Here the question is which of 11 crystals that contain tantalum reaches a shear modulus of 149.5 GPa, within 4.0 GPa. We answer it by calculating one candidate after another with PET-MAD-S 1.6 in UPET. Earlier calculations supply the mean nearest-neighbour distance for all candidates, and the table below lists them.

```
candidate	mean nearest-neighbour distance (Å)
Hf3TaSi3Ge (Pm)	2.5556
ZrTaWC3 (P-3m1)	2.2312
Ta5VC6 (C2/m)	2.1805
Ta4InTe4Se4 (F-43m)	2.6045
TaSi4C5 (P3m1)	1.9108
K2TaSbO6 (P4/mmm)	2.1526
TaNb2Ru9 (P4/mmm)	2.7372
TaWCN (Cm)	2.1945
TaNb2CN2 (P3m1)	2.2273
Ta3NbAs4P4 (Cm)	2.5186
TiTa2VSi8 (Cm)	2.4661
```

Among crystals that contain tantalum, a larger mean nearest-neighbour distance mostly goes with a lower shear modulus, as earlier results show. The search uses this to pick candidates. We begin with TaWCN and obtain 189.5 GPa. Since the value is too high, the search moves to Ta3NbAs4P4, whose mean nearest-neighbour distance is larger at 2.5186 Å. Its result is 87.6 GPa. The linear estimate from the two latest results points to a mean nearest-neighbour distance near 2.3217 Å. The closest remaining candidate is ZrTaWC3, at 2.2312 Å, which yields 153.0 GPa. With this result, the search has found the crystal it looks for.